I look for the thickness of a film with (110) faces that gives MgSiP2 (I-42d) a surface energy of 0.751 J/m², within 0.006 J/m². Method: PBEsol, run in GPAW 26.7.0. I have no settings other than 4.1, 8.1, 12.2 and 16.2 Å to work with.

Starting point 12.2 Å. Result: 0.879 J/m². Above the target. To find the direction, I add a run at 8.1 Å. It gives 0.878 J/m². Right way, too small a step. I try 4.1 Å, which gives 0.754 J/m². This is close enough to 0.751 J/m². The search ends after three runs.